The question to be answered is at which biaxial strain in the (001) plane the mean nearest-neighbour distance of Mg3Zn4CdO8 (Pm) reaches 2.0036 Å, within 0.0010 Å. It is answered by calculations with SevenNet-0 in SevenNet 0.13.0. Only a limited set of settings is available for the calculations, namely -1.2, 0, +1.2 and +2.4 %.

At +2.4 %, the calculation yields 2.0188 Å. The next setting is fixed by the observation that stretching a crystal usually moves its atoms apart. As the present value is too high, the run is made at +1.2 %. It gives 2.0114 Å. A straight line through the last two runs reaches the target at about -0.1 %. The nearest available setting is 0 %, which gives 2.0040 Å. The required value, 2.0036 Å, is reproduced within the tolerance, and the search is concluded.